Sought here is a crystal among 13 crystals of space group P4mm with a formation energy of -0.747 eV/atom, within 0.100 eV/atom. Values come from r2SCAN in VASP 6.6.1, one candidate at a time. For guidance, the known mean atomic mass of each candidate appears in the following table.

| candidate | mean atomic mass (u) |
|---|---|
| BaTiS3 | 56.28 |
| K2Mg2SbP | 46.59 |
| Ta2NbRu4W | 130.37 |
| HfTiPb2O6 | 73.68 |
| Sr2NbPbO6 | 57.13 |
| BaTaNO2 | 72.86 |
| Y3AlIn2N6 | 50.62 |
| NaNbO3 | 32.78 |
| Ba3ZrTi2O9 | 49.53 |
| BaSrPb2O6 | 73.53 |
| YPd3Ge | 96.16 |
| TiTaZnPt | 122.32 |
| LaInCu2Te2O2 | 83.50 |

For crystals of space group P4mm, a higher mean atomic mass has mostly gone with a higher formation energy in earlier results. The choice is guided by that.

For HfTiPb2O6, the first candidate, the formation energy is -2.718 eV/atom. With the value too low, Ta2NbRu4W is tried next for its higher mean atomic mass of 130.37 u. Result: -0.180 eV/atom. From the last two results, a straight line points to a mean atomic mass near 117.71 u. Running TiTaZnPt, at 122.32 u, gives -0.354 eV/atom. Drawing a straight line through the last two points suggests a mean atomic mass of roughly 104.14 u, so YPd3Ge (96.16 u) is next. It gives -0.794 eV/atom. With a result matching -0.747 eV/atom, this crystal is the one looked for. It took four runs.